### A search of chlorine-doped crystals by substitution energy

Among 9 chlorine-doped crystals, I searched for one with a substitution energy of −0.498 eV, within 0.100 eV. The calculations used PBE+D3(BJ) in VASP, one candidate per run.

Earlier calculations give the distance to the site's neighbours of each candidate. Here they are:

| candidate | crystal structure | defect | mean distance to neighbours (Å) |
|---|---|---|---|
| TaPtSeS3 | P3m1 | Cl-doped, cell of 24 atoms | 2.5216 |
| TaSe2 | P6_3/mmc | Cl-doped, cell of 24 atoms | 2.5931 |
| W3MoSe8 | Pmm2 | Cl-doped, cell of 24 atoms | 2.5033 |
| W4SeS7 | P3m1 | Cl-doped, cell of 48 atoms | 2.5263 |
| HfSeS | P2_1/m | Cl-doped, cell of 24 atoms | 2.6732 |
| ZrHfSe2S2 | P-3m1 | Cl-doped, cell of 24 atoms | 2.6811 |
| W2SeS3 | P-6m2 | Cl-doped, cell of 36 atoms | 2.5101 |
| PtO2 | CdI2 type | Cl-doped, cell of 27 atoms | 2.3588 |
| HfWTe2S2 | P-6m2 | Cl-doped, cell of 24 atoms | 3.3079 |

Earlier results for chlorine-doped crystals show that those with a larger distance to the site's neighbours mostly have a lower substitution energy. I used that to choose among the candidates.

Cl-doped HfWTe2S2 came first. Its substitution energy is −1.798 eV. Too low, so I picked Cl-doped HfSeS, whose distance to the site's neighbours is smaller at 2.6732 Å. Its result is −0.044 eV. Too high, so I picked Cl-doped ZrHfSe2S2, whose distance to the site's neighbours is larger at 2.6811 Å. Its result is −0.232 eV. The short answer is that the search found nothing. In total it took three runs. Based on what we computed and on the search rule, the distance to the site's neighbours we need lies between 2.6811 Å and 3.3079 Å. I went through the candidates we had not tried yet. None of them has a distance to the site's neighbours in that range. The best we got was −0.232 eV, for Cl-doped ZrHfSe2S2.